# Selecting from crystals that contain lithium by minimum direct gap

Using GPAW 26.7.0 with PBE, the workflow calculates the minimum direct gap of 8 crystals that contain lithium one by one until it finds a value of 1.730 eV, within 0.100 eV.

The table below lists the formation energy of each candidate, as known from earlier calculations.

\begin{tabular}{lr}
\hline
candidate & formation energy (eV/atom) \\
\hline
Li3PS4 (I-42m) & -0.94 \\
Cs2LiLaI6 (Fm-3m) & -1.63 \\
LiInBr2 (P4/mmm) & -0.99 \\
CsLiBr2 (P4/mmm) & -1.49 \\
Li2S (antifluorite) & -1.35 \\
NaLiCl2 (P4/mmm) & -1.82 \\
Li6CdCl8 (Fm-3m) & -1.70 \\
NaLiS2 (P6\_3/mmc) & -0.89 \\
\hline
\end{tabular}

The choice is guided by earlier results for crystals that contain lithium, where the minimum direct gap is mostly smaller when the formation energy is higher. Beginning with CsLiBr2, the workflow obtains a minimum direct gap of 3.143 eV. With the last result too high, Li3PS4 is chosen next for its higher formation energy of −0.94 eV/atom. Its calculation gives 2.773 eV. This is too high, so the next candidate should have a higher formation energy. The choice is NaLiS2, whose formation energy is −0.89 eV/atom, and it gives 0.886 eV. The search finishes without success after three runs. The computed values, read together with the selection rule, narrow the expected formation energy to the range from −0.94 eV/atom to −0.89 eV/atom, and no candidate that has not yet been run lies within it. The closest of the completed calculations was for NaLiS2, which gave 0.886 eV.